This section locates, by PBE+D3(BJ) calculations in the unnamed plane-wave code, the pressure for which the effective hole mass of LiSbO2 (P3m1) equals 0.354 mₑ within 0.006 mₑ. Calculations are available only at 0, 1, 2 and 4 GPa.

The first run, at 0 GPa, gives 0.412 mₑ.

The first run sat at the edge of the available settings and exceeded the target. The search therefore moved inward to 2 GPa, where the result was 0.356 mₑ.

The target of 0.354 mₑ is thus met within the tolerance, and the search stops here.